## ScPO4 (I4_1/amd): biaxial strain in the (001) plane needed for a given minimum optical phonon frequency

Looking for the biaxial strain in the (001) plane that gives ScPO4 (I4_1/amd) a minimum optical phonon frequency of 123.07 cm⁻¹ (within 0.60 cm⁻¹). Using PBE in VASP 6.6.1. The available settings are -1, 0, +1 and +2 %. Nothing in between can be run.

At +2 % the value is 134.43 cm⁻¹. The first run used the setting at one end of the range. Its value was too high. Only settings on one side are left, so +1 % is next. It gives 132.21 cm⁻¹.

Still short of target. Pushed on to -1 %. Result is 123.18 cm⁻¹. That is within the tolerance. We stop here.